**Finding the right elastic constant C33 among crystals of space group I4mm**

The task: among 11 crystals of space group I4mm, find one whose elastic constant C33 is 368 GPa, within 10 GPa. We run PET-OMAD-S in UPET for one crystal at a time. First, the volume per atom of every candidate. Earlier calculations give these values:

| candidate | volume per atom (Å³) |
|---|---|
| SrCuGe3 | 19.53 |
| SrAgGe3 | 21.43 |
| TaNbVC3 | 10.38 |
| ScAlGaN3 | 9.75 |
| Hg4PbSe2S3 | 22.50 |
| SrAuGe3 | 21.22 |
| SrGa3Pt | 20.07 |
| CuAgAu | 14.99 |
| BaGa3Pt | 21.36 |
| SrPdGe3 | 20.19 |
| Cs2PbI5Br | 42.44 |

Earlier results for crystals of space group I4mm show that those with a larger volume per atom mostly have a lower elastic constant C33. We use this to guide the choice.

1. The first candidate is SrCuGe3. Its elastic constant C33 comes out as 110 GPa.
2. Too low. The next candidate should have a smaller volume per atom. We choose ScAlGaN3, whose volume per atom is 9.75 Å³, and get 365 GPa.

It meets the target within the tolerance. We have found our crystal.